Target: a volume per atom of 13.930 Å³ ± 0.030 Å³ for LaB2 (P6/mmm). Setting varied: biaxial strain in the (11-20) plane. Method: PBE in CP2K. Runs are available only at -1.5, 0, +1.5 and +3 %.

We begin at +3 % and obtain 14.260 Å³. The result so far is too high. Since stretching a crystal usually gives it more volume, the next run uses +1.5 %, which gives 14.045 Å³.

The last two results, joined by a straight line, point to about +0.7 %. We run the nearest available setting, 0 %, and obtain 13.927 Å³. The value falls inside the tolerance, and the search ends here.